Which pressure gives AlInCu2O4 (P-6m2) a density of 6.116 g/cm³, to a tolerance of 0.010 g/cm³? Runs with PBEsol in VASP settle the question. The settings open to calculation are restricted to 0, 2, 4 and 6 GPa.

A first run at 0 GPa gives 5.874 g/cm³. The value so far is too low. Since pressure raises the density, the next setting is 2 GPa, which gives 5.956 g/cm³. The straight line through the two most recent results meets the target at about 5.9 GPa. The nearest possible setting is 6 GPa, and it gives 6.112 g/cm³. That result lies within the tolerance, and the search is complete.

For reference, the runs are set out below in the order in which they were made.

| pressure (GPa) | density (g/cm³) |
|---|---|
| 0 | 5.874 |
| 2 | 5.956 |
| 6 | 6.112 |